**Finding the pressure that gives WSi2 (I4/mmm) a target elastic constant C12**

The question here is at which pressure the elastic constant C12 of WSi2 (I4/mmm) reaches 135.60 GPa, within 2.00 GPa, and we answer it with PBEsol calculations in VASP. Runs are only possible at the following settings: 0, 2.5, 5 and 10 GPa.

At 0 GPa, the first calculation yields 125.73 GPa.

The first run used the setting at the very end of the range, and its result came out too low. That leaves only the settings on one side of it, so the next run used 5 GPa, which gave 143.29 GPa.

A straight line through the last two runs reaches the target at about 2.8 GPa. The nearest available setting is 2.5 GPa, and it gives 134.55 GPa.

This lies within the tolerance of the target, so the search ends here, after three runs.